### The formation energy of crystals that contain germanium and a search for a chosen value

We are looking for a crystal among 10 crystals that contain germanium whose formation energy is 0.19 eV/atom to within 0.03 eV/atom. The formation energy is calculated for one candidate after another, using SevenNet-l3i5 in SevenNet.

Before starting, it helps to look at the volume per atom of the candidates, which earlier calculations have already provided.

```
candidate    structure  volume per atom (Å³)
Cu2GeSe3            Cm                  22.4
Si2Ge2SnC         Imm2                  19.6
MgCo6Ge6        P6/mmm                  13.2
Ni3PtSi2Ge2       P4mm                  13.3
Si7Ge5            P3m1                  21.7
Ni6Ir2Si7Ge         Pm                  13.0
Ge5Te2S3          R-3m                  22.9
Si4Ge6SnPb        C222                  24.7
Zr2GeSnO8         Immm                  12.3
SiGe4Sn             C2                  22.8
```

Our choice was guided by earlier results for crystals that contain germanium, which show that those with a larger volume per atom mostly also have a higher formation energy.

1. Our first choice is Ni6Ir2Si7Ge, with a calculated formation energy of -0.53 eV/atom.
2. That lies below the target, so we move to Si2Ge2SnC, which has a larger volume per atom of 19.6 Å³. The calculation gives 0.20 eV/atom.

That matches the target of 0.19 eV/atom, and so this crystal is the one sought. The search took two runs in total.